This search goes through 13 crystals that contain nitrogen looking for a formation energy of -1.09 eV/atom, within 0.07 eV/atom. We run rev-vdW-DF2 in CP2K 2026.2 on one candidate at a time.

From previous calculations we know the volume per atom for every candidate. Here they are:

```
candidate	structure	volume per atom (Å³)
Si3N4	I-43d	9.745
GaIn3N4	Pm	14.996
Nb3Ga3N8	Pm	14.079
HfTiNb2N4	P2/m	10.615
YAlGaN3	P2_1	13.049
CaLuH2N	P-6m2	20.053
WN	I4/mmm	11.756
ScN	rock salt	11.359
TiMoCN	P3m1	10.293
YGaN2	R-3m	12.200
Sc3GaN4	Pm	12.928
Hf4NbN5	R-3m	11.368
B2AsN	P-6m2	13.392
```

Among crystals that contain nitrogen, a larger volume per atom has mostly gone with a higher formation energy in earlier results, so that is our guide here.

The search opens with WN. Its formation energy is -0.32 eV/atom.

Too high. Going to a smaller volume per atom, we tried Si3N4 (9.745 Å³) and got -1.13 eV/atom.

So this is the crystal we were looking for, and the search ends after two runs.